## Locating a wanted shear modulus among crystals that contain platinum

The task is to find, among 13 crystals that contain platinum, a crystal whose shear modulus lies within 2.00 GPa of 34.02 GPa. Candidates are calculated one after the other with SevenNet-0 in SevenNet. Values of the formation energy for all candidates come from earlier calculations and are shown here.

| candidate | structure | formation energy (eV/atom) |
|---|---|---|
| Ni2PdPt | P2/m | 0.0065 |
| MgPd2Pt5 | I4/mmm | −0.2986 |
| Co2Cu4PdPt | P4mm | 0.0365 |
| Co2PtSi6 | I4/mmm | −0.4688 |
| PtPb3Te2Se2 | Pm | −0.3881 |
| CoPtSiGe | Pmc2_1 | −0.4954 |
| Fe3Co4Ni4Pt | Pmm2 | −0.0461 |
| Nb5Pt2Mo | P-4m2 | −0.4024 |
| NiPdPt2Si4 | Pm | −0.5977 |
| Co2NiPt | Pmmm | −0.0145 |
| Cu2AgPt | P2/m | −0.0096 |
| Al6CuPt2 | I4/mmm | −0.6999 |
| AlGaPt10P2 | Pmmm | −0.5478 |

Earlier results for crystals that contain platinum show that those with a higher formation energy mostly have a higher shear modulus. This guides the choice of the next candidate.

The first result is that of CoPtSiGe: 40.15 GPa. This is too high, so a crystal with a lower formation energy is next: NiPdPt2Si4, whose formation energy is −0.5977 eV/atom. It gives 35.04 GPa. The crystal therefore meets the condition, and no further candidates need to be checked.